Looking through crystals of space group P3m1 for a target value of density

Target: a density of 5.94 g/cm³, within 0.20 g/cm³, for one of 11 crystals of space group P3m1. Calculations are done one at a time with PBE+D3(BJ) in VASP 6.6.1.

Known mean atomic masses of the candidates:

```json
[
  {"candidate": "HfTeSe", "mean atomic mass (u)": 128},
  {"candidate": "TiNbS4", "mean atomic mass (u)": 45},
  {"candidate": "Nb2TeSeS2", "mean atomic mass (u)": 76},
  {"candidate": "NbW3SeS7", "mean atomic mass (u)": 79},
  {"candidate": "Mo2TeSeS2", "mean atomic mass (u)": 77},
  {"candidate": "Pb2I3Br", "mean atomic mass (u)": 146},
  {"candidate": "In4Te2SeS", "mean atomic mass (u)": 103},
  {"candidate": "HfW3Te2Se6", "mean atomic mass (u)": 122},
  {"candidate": "VReTe3S", "mean atomic mass (u)": 109},
  {"candidate": "ZnSnS3", "mean atomic mass (u)": 56},
  {"candidate": "Zn2AsBr", "mean atomic mass (u)": 71}
]
```

Earlier results for crystals of space group P3m1 show that those with a higher mean atomic mass mostly have a higher density. This guides the choice. Starting with NbW3SeS7, the density comes out at 7.29 g/cm³. The result is above target. Next comes ZnSnS3, whose mean atomic mass is lower at 56 u, and it gives 4.19 g/cm³. By a straight-line estimate the target lies at a mean atomic mass of about 69 u. Next is Zn2AsBr (71 u), the closest left: 4.67 g/cm³. The result lies below the target. The next candidate therefore has a higher mean atomic mass: Mo2TeSeS2, at 77 u, which gives 6.60 g/cm³. Since the value is too high, a crystal with a lower mean atomic mass is chosen next. This is Nb2TeSeS2, with 76 u, and it gives 6.08 g/cm³. This is the crystal that was looked for, so the search stops here.